### A search among point defects in crystals that contain arsenic for a prescribed change in volume per atom

The task is to identify which of 13 point defects in crystals that contain arsenic has a change in volume per atom of −1.05 %, within 0.20 %. The change in volume per atom is calculated with PBE in VASP, one candidate at a time. For each candidate, the distance to the site's neighbours is available from earlier calculations. The values are as follows.

| candidate | crystal structure | defect | mean distance to neighbours (Å) |
|---|---|---|---|
| Al5As4P | R3m | Zn-doped, cell of 30 atoms | 2.47 |
| LaNi2As2 | P4/nmm | 25% Si | 2.41 |
| SrMg2As2 | P-3m1 | 8.33% In, −3% biaxial strain in the (0001) plane | 2.73 |
| Ga2In2SbAs3 | R3m | 25% Sn | 2.77 |
| Ga5As3P2 | R3m | Si-doped, cell of 30 atoms | 2.40 |
| Al7As6P | Imm2 | Ge-doped, cell of 28 atoms | 2.53 |
| Al2Ga3As5 | R3m | 6.67% Sn | 2.60 |
| Al2GaSb2As | Imm2 | Ge-doped, cell of 30 atoms | 2.68 |
| AlGa5As6 | P3m1 | Pb-doped, cell of 36 atoms | 2.76 |
| Ga3In3AsP5 | Cm | 11.1% Zn | 2.44 |
| Al4BAs5 | R3m | Mg-doped, cell of 30 atoms | 2.55 |
| AlInAs2 | R3m | 7.14% Sn | 2.72 |
| SnAs | rock salt | Ge-doped, cell of 32 atoms | 2.90 |

The choice of candidates is guided by earlier results for point defects in crystals that contain arsenic, in which a larger distance to the site's neighbours mostly accompanies a larger change in volume per atom.

The first calculation, for Ge-doped SnAs, gives −0.10 %. This is too high, so a crystal with a smaller distance to the site's neighbours is taken next. The choice is Ga2In2SbAs3 with 25% Sn, with a distance to the site's neighbours of 2.77 Å, and it gives 4.48 %. The result for Ga2In2SbAs3 with 25% Sn moved away from the target, contrary to the rule of thumb. The distance to the site's neighbours is evidently not the only factor, and the search continues. Since the result is too high, the search moves to a smaller distance to the site's neighbours. The candidate LaNi2As2 with 25% Si, whose distance to the site's neighbours is 2.41 Å, gives −1.12 %. This result matches the target within the tolerance, so the crystal is the one being looked for. The search required three runs.